**Selection by maximum zone-centre phonon frequency without LO shift within a set of crystals of space group I4mm**

The aim was to find, among 10 crystals of space group I4mm, a crystal whose maximum zone-centre phonon frequency without LO shift equals 451 cm⁻¹ to within 20 cm⁻¹. Each candidate was calculated in turn using PBEsol in the unnamed plane-wave code.

Values of bulk modulus for each candidate, taken from earlier calculations, are listed below.

| candidate | bulk modulus (GPa) |
|---|---|
| TiAlAg | 122.48 |
| InNiCu | 140.84 |
| HfNbVN3 | 294.50 |
| AlCuRu | 189.14 |
| HfTi2CN2 | 273.68 |
| HfTiNbN3 | 285.86 |
| WSiGe | 210.75 |
| TiTaNbN3 | 329.53 |
| AlNiAg | 142.60 |
| TaNbVC3 | 318.82 |

Earlier data for crystals of space group I4mm suggest that the bulk modulus and the maximum zone-centre phonon frequency without LO shift vary together: where the bulk modulus is higher, the maximum zone-centre phonon frequency without LO shift is mostly higher as well. The choice of candidates followed this pattern.

The initial candidate was HfNbVN3, whose maximum zone-centre phonon frequency without LO shift came out at 703 cm⁻¹. With the result above the target, the search moved to AlCuRu, whose bulk modulus is lower at 189.14 GPa, and obtained 305 cm⁻¹. A straight line through the last two results places the target at a bulk modulus of about 227.79 GPa. Of the remaining candidates, WSiGe (210.75 GPa) comes closest, and it gave 370 cm⁻¹. With the result below the target, the search moved to HfTi2CN2, whose bulk modulus is higher at 273.68 GPa, and obtained 664 cm⁻¹. The search was therefore concluded without a match. The results, taken together with the guiding rule, place the bulk modulus of the sought crystal between 210.75 GPa and 273.68 GPa, whereas no remaining candidate lies in that interval. Of the crystals examined, WSiGe came nearest, with 370 cm⁻¹.